**Finding the biaxial strain in the (001) plane at which Mg3Hg2Se5 (I-4m2) reaches a target volume per atom**

At what biaxial strain in the (001) plane is the volume per atom of Mg3Hg2Se5 (I-4m2) equal to 27.42 Å³, within 0.01 Å³? We answer with PBEsol runs in VASP. We may compute the crystal at -0.75, 0, +0.75 and +1.5 % and at no other setting.

A first run at 0 % yields 27.27 Å³.

With the value too low and given that stretching a crystal usually gives it more volume, the search moves to +0.75 %. Result: 27.35 Å³.

The last two runs, joined by a straight line, meet the target at about +1.41 %. At +1.5 %, the nearest setting, the result is 27.42 Å³.

This is within the tolerance, and the search stops here, after three runs.